Among 11 crystals that contain magnesium, I want one whose Debye temperature is 550.03 K, within 10.00 K. I run PET-OMat-S in UPET 0.3.1, one candidate after another.

Known volumes per atom of the candidates, from earlier calculations:

```
candidate      structure  volume per atom (Å³)
Mg6Te5Se            P31m                  33.1
NaMgVO4             Cmcm                  12.4
MgAlInO4             R3m                  11.5
Y4MgScOs2           R-3m                  22.5
Mg2Re2O7           Fd-3m                  11.8
MgO          zinc blende                  12.3
MgZn3Se4            P3m1                  24.4
Mg3ZnSe4            R-3m                  20.6
MgAg2SiSe4         I-42m                  25.8
LiMgSb      half-Heusler                  21.4
MgHfSe3              R-3                  24.3
```

I rely on a trend seen in earlier results for crystals that contain magnesium: a larger volume per atom usually means a lower Debye temperature.

Starting with Mg2Re2O7: 468.01 K. Below target. The next choice is MgAlInO4, with a smaller volume per atom of 11.5 Å³, giving 555.64 K. This is the crystal I was looking for.